Which biaxial strain in the (0001) plane gives HfTe2 (CdI2 type) the Fermi velocity we want

This search looks for the biaxial strain in the (0001) plane that gives HfTe2 (CdI2 type) a Fermi velocity of 4.55 ×10⁵ m/s, within 0.06 ×10⁵ m/s. All runs use LDA in Elk. Before these calculations, all structures were relaxed with PBE+D3(BJ). Runs can only be done at the following settings: -2, -1, 0, +1 and +2 %.

The first run, at 0 %, gives 5.18 ×10⁵ m/s. The value is too high, but one run does not show the direction. We try −2 % next and get 5.73 ×10⁵ m/s.

Drawing a straight line through the last two results puts the target near +2.3 %. We run the closest setting, +2 %, and get 4.56 ×10⁵ m/s. With 4.56 ×10⁵ m/s at +2 %, we are within range of 4.55 ×10⁵ m/s. The search needed three runs.